# The biaxial strain in the (0001) plane at which Ti2Ga (P6_3/mmc) reaches the wanted volume per atom

The aim was a volume per atom of 15.239 Å³ for Ti2Ga (P6_3/mmc), within 0.050 Å³, by adjusting the biaxial strain in the (0001) plane. All runs were PBEsol calculations in the unnamed plane-wave code. We can run at -4.5, -3, -1.5 and 0 %, but not at anything in between or beyond those.

Starting at 0 %, I obtained 15.569 Å³. Because stretching a crystal usually gives it more volume, a value that is too high tells you which side of the range to search. I therefore went to -3 % and got 14.904 Å³.

A straight line through the last two runs reaches the target at about -1.5 %. The nearest available setting is -1.5 %, which gave 15.235 Å³. That falls within the tolerance, so no further runs were needed.

For reference, here are all the runs described above, in the order I did them.

| strain (%) | volume per atom (Å³) |
|---|---|
| 0 | 15.569 |
| -3 | 14.904 |
| -1.5 | 15.235 |